**Setting the pressure to reach a chosen lattice parameter a in ScBP2 (P-3m1)**

For ScBP2 (P-3m1), we search for the pressure that brings the lattice parameter a to 3.235 Å. A result within 0.004 Å counts as a match. The method is MACE-MPA-0, and the program is MACE. The runs are limited to 0, 2.5, 5 and 7.5 GPa.

We begin with a run at 0 GPa. It gives 3.294 Å. It is known that pressure usually shortens the lattice parameters. The current value is too high, so the next setting was 2.5 GPa. This run gave 3.270 Å. A linear estimate from the last two runs gives about 6.1 GPa. The closest setting we have is 5 GPa. The run there gives 3.248 Å. From the last two runs, a straight line puts the target near 6.5 GPa. We use 7.5 GPa, which is nearest. This gives 3.228 Å. 5 GPa and 7.5 GPa are neighbouring settings. Their results enclose the target of 3.235 Å. Still, both miss the tolerance. The nearer result is for 7.5 GPa, at 3.228 Å. A straight line between them meets the target at about 6.6 GPa.